The question is which biaxial strain in the (001) plane gives HfGeO4 (I4_1/a) a band gap of 5.12 eV, within 0.03 eV. Runs at several settings with r2SCAN in the unnamed code answer it. For reference, the available settings are -1.2, 0, +1.2 and +2.4 %, and no others.

At 0 %, the first calculation yields 5.00 eV. The value is below the target, and a single run cannot tell the direction, so we try +2.4 % next. The result is 4.62 eV. The last two points define a straight line that meets the target at about -0.8 %. At -1.2 %, the closest available setting, the value is 5.13 eV. This lies within the tolerance, so the search ends after three runs.